The aim is to find, among 10 crystals of four elements, a crystal whose Debye temperature is 780 K to within 10 K. Candidates are calculated one after another using MACE-MPA-0 in MACE 0.3.16.

Known values of mean atomic mass for the candidates are listed in the following table.

```json
[
  {"candidate": "HfTa3Si3Ge", "structure": "Pm", "mean atomic mass (u)": 110},
  {"candidate": "Cd2Pb3SeS4", "structure": "R3m", "mean atomic mass (u)": 105},
  {"candidate": "Mg2SiGeO6", "structure": "R3", "mean atomic mass (u)": 25},
  {"candidate": "Bi4TeSO4", "structure": "Cmmm", "mean atomic mass (u)": 106},
  {"candidate": "VWCN", "structure": "Pmm2", "mean atomic mass (u)": 65},
  {"candidate": "NaLaPb2O6", "structure": "P4/mmm", "mean atomic mass (u)": 67},
  {"candidate": "Hf2Si2SeS", "structure": "P4mm", "mean atomic mass (u)": 87},
  {"candidate": "Pt3PO4F3", "structure": "R3", "mean atomic mass (u)": 67},
  {"candidate": "ZrHfNb2O8", "structure": "P2", "mean atomic mass (u)": 49},
  {"candidate": "LaYAu2O4", "structure": "P-3m1", "mean atomic mass (u)": 86}
]
```

Earlier results for crystals of four elements show that those with a higher mean atomic mass mostly have a lower Debye temperature. This relation guides the choice of the next candidate.

The first candidate is Cd2Pb3SeS4, with a Debye temperature of 181 K. The value lies below the target. Moving to a lower mean atomic mass, the next choice is ZrHfNb2O8 (mean atomic mass: 49 u), with the result 443 K. The last value being too low, Mg2SiGeO6 follows, with a lower mean atomic mass of 25 u. It returns 775 K. With this result inside the tolerance, the crystal is identified and the search stops.